To settle which strain along [11-20] under uniaxial stress yields a mean nearest-neighbour distance of 2.6049 Å for In2Se3 (P6_1), within 0.0005 Å, a series of MACE-MPA-0+D3(BJ) calculations was run in MACE. Runs are available at -2.4, -1.2, 0, +1.2 and +2.4 % and at no other settings.

The search begins at +2.4 %, where the result is 2.6103 Å.

So far the result is too high. Physics offers a guide here: stretching a crystal usually moves its atoms apart. Following that hint, the next run uses +1.2 % and yields 2.6076 Å.

A straight line through the last two runs reaches the target at about 0.0 %. The nearest available setting is 0 %, which gives 2.6050 Å.

That falls inside the tolerance, which brings the search to a close.

Here is the full set of runs, in the order in which they were performed.

```
strain (%)  mean nearest-neighbour distance (Å)
2.4                                      2.6103
1.2                                      2.6076
0                                        2.6050
```